For In3Ni2 (P-3m1), the maximum zone-centre phonon frequency without LO shift depends on the biaxial strain in the (11-20) plane. This search finds the biaxial strain in the (11-20) plane that gives a maximum zone-centre phonon frequency without LO shift of 224 cm⁻¹, within 1 cm⁻¹. The calculations are done with PBEsol in the unnamed plane-wave code. Runs are possible only at the following settings: -1, 0, +1 and +2 %.

The starting setting is 0 %. The calculated value there is 211 cm⁻¹. The value is too low. One run is not enough to know which way to go. A second run at +1 % provides this. It gives 203 cm⁻¹. The linear estimate through the two latest points is −1.6 %. Rounded to an available setting, this is −1 %. The calculation there gives 224 cm⁻¹. The result is close enough to the target. The search finishes after three runs.